The goal is to find the share of Se replaced by I at which the lattice parameter c for InCuSe2 (R3m) comes to 21.732 Å, within 0.500 Å. I ran PBE calculations in VASP at several settings. We can only run at 0, 7.14, 12.5 and 25 %, which means the closest match among those is the best we can report.

I started at 7.14 % and got 20.579 Å. That falls short of the target. To find the direction, the second run is at 0 %, giving 20.401 Å. The value moved away from the target, so 25 %, on the other side, is next. The result is 23.033 Å. From the last two runs, a linear estimate gives about 12.6 %. The next run is at 12.5 %, the closest setting available, and it gives 20.758 Å. So the search ends without a match. The results for 12.5 % and 25 % bracket 21.732 Å, but both are outside the tolerance. The nearest is 12.5 % at 20.758 Å, and a linear interpolation suggests the target would be reached at about 17.9 %.